Si3Sn (P3m1): finding the biaxial strain in the (0001) plane that gives the wanted mean nearest-neighbour distance

Here we look for a biaxial strain in the (0001) plane that brings the mean nearest-neighbour distance of Si3Sn (P3m1) to 2.412 Å. The tolerance is 0.001 Å. The runs use PET-OMat-S in UPET. Keep the available settings in mind. They are -2.4, -1.6, -0.8 and 0 %, and nothing in between.

Our first setting is 0 %. It gives 2.435 Å.

With the value too high, we look to what we know: stretching a crystal usually moves its atoms apart. This points to −1.6 %, which gives 2.420 Å.

A straight line through the last two runs reaches the target at about −2.45 %. The nearest available setting is −2.4 %. It gives 2.412 Å.

That is within the tolerance, so the search stops here.